The search covers 12 crystals of four elements, looking for an effective electron mass of 0.55 mₑ give or take 0.02 mₑ. Each candidate is calculated in turn, with LDA in GPAW. Relaxation of the structures was done first, with PBEsol.

Earlier calculations give the band gap of each candidate, as listed below.

<table>
<tr><th>candidate</th><th>structure</th><th>band gap (eV)</th></tr>
<tr><td>Nb4As3PO16</td><td>P1</td><td>2.1</td></tr>
<tr><td>BaCuSF</td><td>P4/nmm</td><td>1.5</td></tr>
<tr><td>Mg3Zn2CdO6</td><td>P1</td><td>1.6</td></tr>
<tr><td>LiGaSiO4</td><td>C2/m</td><td>3.5</td></tr>
<tr><td>BaCuSeF</td><td>P4/nmm</td><td>1.3</td></tr>
<tr><td>MgCd2C3N6</td><td>C2/m</td><td>2.4</td></tr>
<tr><td>Ba2TiPbO6</td><td>P4mm</td><td>1.1</td></tr>
<tr><td>MgZn3Hg2Te6</td><td>Cm</td><td>0.3</td></tr>
<tr><td>BaSrTi2O6</td><td>P4/mmm</td><td>1.8</td></tr>
<tr><td>Li2TaNbO6</td><td>P4/m</td><td>2.0</td></tr>
<tr><td>Ba2LaAsO6</td><td>Fm-3m</td><td>3.6</td></tr>
<tr><td>KCNO</td><td>R3m</td><td>4.2</td></tr>
</table>

Among crystals of four elements, a larger band gap has mostly gone with a larger effective electron mass in earlier results. The search uses this as a guide, within crystals of four elements. Mg3Zn2CdO6 is calculated first and gives 0.26 mₑ. That is too low, so next comes a crystal with a larger band gap: Nb4As3PO16, at 2.1 eV. It gives 2.82 mₑ. On a linear estimate the target needs a band gap of about 1.7 eV. Among the remaining candidates, BaSrTi2O6 is closest at 1.8 eV. Its result is 0.55 mₑ. The crystal matches the target of 0.55 mₑ, so no further crystals need checking.